Picking from films that contain zinc by work function

I look for a work function of 6.0 eV, within 0.1 eV, among 16 films that contain zinc. The calculations are done with PBEsol in the unnamed code, one crystal at a time.

I start from the mean nearest-neighbour distance of the candidates, which is known from earlier calculations:

\begin{tabular}{lrrr}
\hline
candidate & crystal structure & film & mean nearest-neighbour distance (Å) \\
\hline
ZnAl4Ni(100) & I422 & 6.0 Å & 2.40 \\
ZnCdO2(110) & P4/mmm & 9.0 Å & 2.16 \\
LaMg2Zn2(100) & I4/mmm & 8.6 Å & 2.72 \\
Zn5Ga5Cu3Ag2Ir5(100) & – & 10 Å, Ag at the surface & 2.58 \\
ZnSiSb2(11-20) & R3m & 6.4 Å & 2.55 \\
MgZn4O5(100) & C2/m & 17.4 Å & 2.03 \\
BaMgZnGe2(100) & – & 9 Å, Zn at the surface & 2.76 \\
Hf4ZnAu(110) & – & 9 Å, Zn at the surface & 2.87 \\
MgZn2Al3(010) & – & 7 Å, Zn at the surface & 2.71 \\
Mg5Zn10Te9O6(100) & – & 11 Å, O at the surface & 2.19 \\
MgZnO2(100) & Cmmm & 7.8 Å & 1.89 \\
ZnCuAgPt(110) & – & 9 Å, Ag at the surface & 2.59 \\
Zn2Ag(10-10) & P6\_3/mmc & 8.8 Å & 2.56 \\
ZnInIr(110) & – & 9 Å, Zn at the surface & 2.57 \\
SrZnGaPt(11-20) & R3m & 8.7 Å & 2.65 \\
Ti2ZnSn(110) & Pmmm & 11.8 Å & 2.77 \\
\hline
\end{tabular}

For films that contain zinc, I know from earlier results that the work function mostly falls as the mean nearest-neighbour distance rises. Where I need a smaller work function, I pick a candidate whose mean nearest-neighbour distance is larger. To begin, I calculate Hf4ZnAu(110) and obtain a work function of 4.1 eV. The result is too low. The next candidate should have a smaller mean nearest-neighbour distance, so I take MgZn4O5(100), with 2.03 Å, and obtain 4.9 eV. That is too low, so I turn to a crystal with a smaller mean nearest-neighbour distance: MgZnO2(100), at 1.89 Å. It gives 6.0 eV. This is near enough to 6.0 eV, and I take this crystal as the one sought.